Calculations with r2SCAN+D3(BJ) in VASP 6.6.1 are used to find out at which biaxial strain in the (0001) plane the volume per atom of ZrSnSe2S2 (P3m1) equals 24.911 Å³, to within 0.080 Å³. Runs are available only at the following settings: -2.4, -1.2, 0, +1.2 and +2.4 %.

Starting at 0 %, the calculation returns 24.319 Å³.

A result that is too low can be corrected with a known relation, namely that stretching a crystal usually gives it more volume. Following it, the search continues at +1.2 %, which gives 24.724 Å³.

The last step helped without going far enough, so the search goes on to +2.4 %. There the result is 25.119 Å³.

The target of 24.911 Å³ lies between the results for +1.2 % and +2.4 %, which are neighbouring settings, but neither result is within the tolerance. The closest is +1.2 %, with 24.724 Å³. A straight line between the two results reaches the target at about +1.8 %.

For reference, the following table gives each run in sequence, as it was performed.

```
strain (%)	volume per atom (Å³)
0	24.319
1.2	24.724
2.4	25.119
```